**A crystal with the wanted Debye temperature among crystals of space group P-4m2**

The aim is to find, among 13 crystals of space group P-4m2, one with a Debye temperature of 289.9 K, within 8.0 K. We calculate the Debye temperature for one candidate at a time with SevenNet-l3i5 in SevenNet 0.13.0.

For each candidate, the mean atomic mass is already available:

| candidate | mean atomic mass (u) |
|---|---|
| Zn2SeS | 60.45 |
| In2SbP | 95.59 |
| MnCoNi3Pd3 | 76.15 |
| GaInSb2 | 107.02 |
| Cd2TeSe | 107.85 |
| MnFeNi3Pt3 | 109.01 |
| MnBeSe2 | 55.47 |
| GaTlSb2 | 129.41 |
| Y2O3 | 45.16 |
| In4Sb3P | 106.94 |
| ZnCdO2 | 52.45 |
| LiInSe2 | 69.93 |
| TiAlAs2 | 56.17 |

For crystals of space group P-4m2, earlier results point to a rule: a higher mean atomic mass usually means a lower Debye temperature. That guides the choice of candidates.

The search begins with GaInSb2, at 172.2 K. Too low. We move to a lower mean atomic mass and try LiInSe2 (69.93 u), which gives 201.5 K. The result is below the target, so the next candidate should have a lower mean atomic mass. Y2O3, with 45.16 u, comes out at 389.7 K. Going by a linear estimate through the last two results, the target needs a mean atomic mass of about 58.30 u. Next is TiAlAs2, closest at 56.17 u, which gives 214.7 K. Drawing a straight line through the last two points, the target should sit near a mean atomic mass of 51.44 u. ZnCdO2 is nearest among those left, with 52.45 u, and comes out at 287.7 K. So this is the crystal we were looking for.